Among 16 films that contain gallium, one with an ionisation energy of 5.082 eV within 0.050 eV is the goal. We compute the ionisation energy candidate by candidate with PBEsol in VASP.

For each candidate, earlier calculations already provide the band gap. The following table summarises these values.

| candidate | crystal structure | film | band gap (eV) |
|---|---|---|---|
| Al2Ga3As5(010) | Cm | 6.0 Å | 0.184 |
| GaIn2Sb3(010) | Imm2 | 13.5 Å | 0.263 |
| Ga2AsN(100) | Pmn2_1 | 3.6 Å | 1.973 |
| Ga2PN(100) | Pmn2_1 | 7.0 Å | 1.899 |
| LiGaS2(010) | Pna2_1 | 11.8 Å | 2.889 |
| Sc3Ga2N5(110) | I4/mmm | 4.4 Å | 0.502 |
| GaAgTe2(110) | I-42d | 4.4 Å | 1.803 |
| Al2Ga2InP5(11-20) | R3m | 7.8 Å | 1.247 |
| AlGaInP3(110) | C222_1 | 15.9 Å | 0.705 |
| Ga2InAsP2(010) | Cm | 8.0 Å | 1.129 |
| GaBP2(11-20) | P3m1 | 7.0 Å | 0.891 |
| AlGaS3(010) | C2/m | 7.2 Å | 1.077 |
| GaIn2As2P(010) | Cm | 6.2 Å | 0.382 |
| GaN(10-10) | – | 14 Å, Ga at the surface | 1.627 |
| Al2Ga3Sb4As(010) | Cm | 8.6 Å | 0.635 |
| Ga2In2SbAs3(010) | Cm | 8.5 Å | 0.874 |

Earlier results for films that contain gallium show that those with a larger band gap mostly have a higher ionisation energy, and this guides the choice of the next candidate.

The first candidate is Ga2AsN(100), and its ionisation energy is 5.532 eV. Too high, so we pick a crystal with a smaller band gap. The choice is Al2Ga2InP5(11-20), at 1.247 eV, which gives 5.515 eV. That is too high, so the next candidate has a smaller band gap: AlGaInP3(110), at 0.705 eV. It gives 5.127 eV. The search therefore ends with this crystal, after three runs.